This entry records the search for the pressure at which the density of ZrTiGe2O6 (P4/mmm) reaches 5.36 g/cm³, within 0.01 g/cm³. Each run is an LDA calculation performed in CP2K. Calculations are available only at the following settings: 0, 2, 4, 6 and 8 GPa.

At 0 GPa, the initial calculation yields 5.15 g/cm³.

So far the result is too low. It is known that pressure raises the density. The search therefore moves to 2 GPa, which yields 5.20 g/cm³.

Linear estimation from the two latest results suggests a setting of about 8.4 GPa. The nearest one available, 8 GPa, returns 5.35 g/cm³.

This lies within the tolerance around the target of 5.36 g/cm³, and the search ends after three runs.